**Choosing the pressure that gives Ga2Fe3Co3C (P4mm) a target lattice parameter c**

Here is a search problem. For Ga2Fe3Co3C (P4mm), at which pressure does the lattice parameter c come to 7.0809 Å within 0.0030 Å? The runs use PBE in VASP. Only the settings 0, 1.5, 3, 4.5 and 6 GPa are open to us, so we work with these.

We start at 0 GPa. The result is 7.1420 Å. The value so far is too high. Since pressure usually shortens the lattice parameters, the next setting should be 1.5 GPa. It gives 7.1250 Å. Using a linear estimate through the last two points gives about 5.4 GPa. The nearest setting is 6 GPa, and there the value is 7.0808 Å. That is close enough to the target of 7.0809 Å, and we can stop.